Which of the crystals of four elements has the wanted mean nearest-neighbour distance

The question is which of 12 crystals of four elements has a mean nearest-neighbour distance of 2.495 Å, within 0.020 Å. I calculated the mean nearest-neighbour distance with PBEsol in the unnamed plane-wave code, one candidate at a time.

The table lists the mean atomic mass of each candidate, which was known beforehand:

| candidate | mean atomic mass (u) |
|---|---|
| Al2GaSbAs2 (P3m1) | 65.9 |
| Lu2GaInO6 (P-6m2) | 63.0 |
| Zr2MoC2N (P3m1) | 52.7 |
| Al3CoAgPt (P4mm) | 73.8 |
| ZnFe2HgSb4 (P-3m1) | 108.1 |
| LiTi2BiO6 (R3) | 40.8 |
| CoNi4Pd8Pt3 (R3m) | 108.1 |
| BaTiS2O (P4/mmm) | 53.1 |
| TaNbIn2O8 (P2) | 52.6 |
| AlNi2AgTe4 (I-42m) | 95.3 |
| Al2W2S5O3 (Imm2) | 52.5 |
| Y4PIO4 (C2/m) | 57.7 |

What helps here is that, in earlier results for crystals of four elements, a higher mean atomic mass has mostly come with a larger mean nearest-neighbour distance. So the mean atomic mass can guide which one to check. Y4PIO4 comes first, at 2.385 Å. That's too low, so next is a crystal with a higher mean atomic mass: Al2GaSbAs2, at 65.9 u. It gives 2.488 Å. This crystal fits 2.495 Å, which means the search is over after two runs.